Selecting crystals that contain oxygen by their band gap

The aim was to find which of 14 crystals that contain oxygen has a band gap of 3.16 eV, within 0.20 eV. Candidates were calculated one after another using r2SCAN in VASP. The following table reports, for each candidate, the formation energy obtained in earlier calculations.

| candidate | formation energy (eV/atom) |
|---|---|
| Ca3P2O8 (R-3m) | -3.17 |
| ZrHfO4 (P2_1/c) | -3.82 |
| Sc2AlInO6 (P-6m2) | -3.13 |
| Mg3ZnO4 (Pm-3m) | -2.67 |
| La4ZrSi2O12 (R-3) | -3.52 |
| BaCaCoWO6 (F-43m) | -2.55 |
| HfGeSn2O8 (Cmm2) | -2.34 |
| MnCuO2 (I4_122) | -1.32 |
| ZrGeSn2O8 (Cmm2) | -2.30 |
| CaTa2Bi2O9 (I4/mmm) | -2.59 |
| InAu3O2 (Cmme) | -0.15 |
| Si3Sn9O16 (C222) | -1.86 |
| Sb2O3 (P4_2/mcm) | -1.09 |
| Ba2TaRuO6 (P4/mmm) | -2.75 |

In earlier results for crystals that contain oxygen, crystals whose formation energy is higher mostly have a smaller band gap. We rely on this trend when selecting candidates.

MnCuO2 was calculated first and gave a band gap of 0.00 eV. To raise the result, the next candidate needed a lower formation energy. Ba2TaRuO6, with -2.75 eV/atom, gave 0.00 eV. The value was too low. The next candidate, La4ZrSi2O12, has a lower formation energy of -3.52 eV/atom, and it gave 4.37 eV. A linear estimate from the last two results places the target near a formation energy of -3.31 eV/atom. The closest remaining candidate is Ca3P2O8 (-3.17 eV/atom), which gave 6.30 eV. Contrary to the rule of thumb, Ca3P2O8 moved the result away from the target. Factors other than the formation energy must also play a part. Since the value was above the target, we chose a crystal with a higher formation energy. The choice was Sc2AlInO6, at -3.13 eV/atom, which gave 3.00 eV. The target was reached with Sc2AlInO6, at 3.00 eV.